Using r2SCAN in the unnamed code, we calculate the band gap of 13 crystals that contain zinc one after the other until one reaches 1.704 eV within 0.070 eV. Before these calculations, we relax the crystal structures with PBE.

The table below gives the known mean atomic mass of each candidate.

```
candidate   structure  mean atomic mass (u)
SrVZnO4          I4mm                 38.28
InGaZnO4          R3m                 44.85
Zn2CdHgSe4       Pmm2                 94.96
ZnCu2PbS4         I-4                 65.99
MgZnSi2P4        P2_1                 33.72
ZnPt3S6          Cmmm                 84.30
ZnCd4Te5         Imm2                115.30
Mg3Zn4CdO8         Pm                 35.93
Zn4GaInO7    P6_3/mmc                 42.93
K4ZnSeC           R3m                 44.68
Zn4SiGeO8         I-4                 35.02
Zn6CdO7          C2/m                 44.05
La4ZnPdO8        C2/m                 61.10
```

The choice of the next candidate follows a trend seen in earlier results for crystals that contain zinc: a higher mean atomic mass mostly comes with a smaller band gap.

We take InGaZnO4 first and obtain a band gap of 1.582 eV. This result is too low, so we turn to a crystal with a lower mean atomic mass: Zn4GaInO7, whose mean atomic mass is 42.93 u. It gives 1.409 eV. Here Zn4GaInO7 departs from the expected trend and moves away from the target, so more than the mean atomic mass matters. The search continues. We are below the target and move to MgZnSi2P4, whose mean atomic mass of 33.72 u is lower. This gives 1.777 eV. A linear estimate from the last two results places the target near a mean atomic mass of 35.55 u. We take Mg3Zn4CdO8, the closest of those left at 35.93 u, and obtain 1.677 eV. With this crystal the search reaches its goal. It takes four runs in all.